The task is to find a crystal with a degree of spin polarisation near the Fermi level of 40.2 %, within 0.9 %, among 8 crystals of space group P3m1 that contain nitrogen. The degree of spin polarisation near the Fermi level of each candidate is computed separately with PBEsol in Quantum ESPRESSO.

The volume per atom of each candidate is known from earlier calculations and is listed below.

\begin{tabular}{lr}
\hline
candidate & volume per atom (Å³) \\
\hline
HfNbCrN3 & 10.104 \\
CrMoN2 & 8.852 \\
HfCrN2 & 12.305 \\
TaCrRu2N4 & 9.762 \\
CrRu2WN4 & 9.619 \\
TiVCN & 9.310 \\
HfTiCrN3 & 9.718 \\
TiWCN & 10.028 \\
\hline
\end{tabular}

Among crystals of space group P3m1 that contain nitrogen, a larger volume per atom mostly goes with a lower degree of spin polarisation near the Fermi level, according to earlier results. The search uses this rule. We begin with TaCrRu2N4 and obtain 26.1 %. The result falls short of the target. We therefore choose CrMoN2, whose volume per atom is smaller (8.852 Å³), and obtain 40.8 %. This crystal is the one sought, and the search ends.